## Setting the density of ZrO2 (P2_1/c) through the biaxial strain in the (001) plane

At what biaxial strain in the (001) plane does the density of ZrO2 (P2_1/c) come to 5.93 g/cm³, within 0.01 g/cm³? The runs below, done with PET-OMAD-S in UPET, answer this. I should say that runs are possible at -3, -1.5, 0, +1.5 and +3 % and at nothing in between.

The first run, at 0 %, gave 5.88 g/cm³. The value so far is too low. Since stretching a crystal usually lowers its density, the next setting belongs on the side that corrects this, so I tried -1.5 %, which gives 5.95 g/cm³. The two neighbouring settings -1.5 % and 0 % give results on either side of 5.93 g/cm³, and neither is within the tolerance. The better of them is -1.5 %, with 5.95 g/cm³. A straight line between the two results meets the target at about -1.1 %, which falls between the available settings.